We search for the biaxial strain in the (010) plane at which the density of LaSO (Cmce) reaches 5.498 g/cm³ within 0.010 g/cm³, using SCAN calculations in VASP. The available settings are limited to -3.6, -2.4, -1.2 and 0 %.

At -3.6 %, the first calculation yields 5.587 g/cm³. We know that stretching a crystal usually lowers its density. As the present value is too high, the search continues with -2.4 % and obtains 5.503 g/cm³. This satisfies the tolerance, and the search concludes.